### Screening crystals that contain germanium for a chosen elastic constant C44

The task is to find which of 9 crystals that contain germanium has an elastic constant C44 of 157.9 GPa, within 4.0 GPa. The elastic constant C44 is calculated for one candidate at a time, with CHGNet 0.3.0 in the chgnet package. Earlier calculations give the volume per atom for every candidate. They are listed below.

\begin{tabular}{lrr}
\hline
candidate & structure & volume per atom (Å³) \\
\hline
Ca2TiGeO6 & P4/mmm & 11.339 \\
NbGe2 & P6\_222 & 16.535 \\
Ti3GeS4O & P-6m2 & 17.458 \\
ZnCu2GeS4 & I-42m & 19.049 \\
GeTe & rock salt & 27.165 \\
CsGeI3 & cubic perovskite & 43.571 \\
CsRbGeF6 & F-43m & 20.186 \\
CsGeBr3 & cubic perovskite & 35.123 \\
HfGeO4 & R-3m & 10.201 \\
\hline
\end{tabular}

Within crystals that contain germanium, the elastic constant C44 is mostly lower where the volume per atom is larger. This rule from earlier results directs the search. Candidate 1 is Ca2TiGeO6, with an elastic constant C44 of 94.0 GPa. The target is higher than this. A smaller volume per atom is needed. HfGeO4, with 10.201 Å³, yields 155.8 GPa. The target of 157.9 GPa is reached within the tolerance. This crystal is the answer, found after two runs.